The target for Ge2Bi2Te4Se (Cm) is a mean nearest-neighbour distance of 2.841 Å, within 0.002 Å. The setting to find is the biaxial strain in the (001) plane, and PBEsol calculations in GPAW 26.7.0 are used for it. The available settings are 0, +1, +2 and +3 %, and no others.

We start at 0 % and get 2.845 Å. Too high on the first run, at the edge of the range. Only one direction is left to search. With +2 %, the result is 2.826 Å. Since the target falls between 0 % and +2 %, we try +1 %, in between, and get 2.835 Å. No available setting hits 2.841 Å. It lies between the results of the neighbouring settings 0 % and +1 %, and both miss the tolerance. Closest is 0 % at 2.845 Å. By linear interpolation, the target would be reached at about +0.4 %.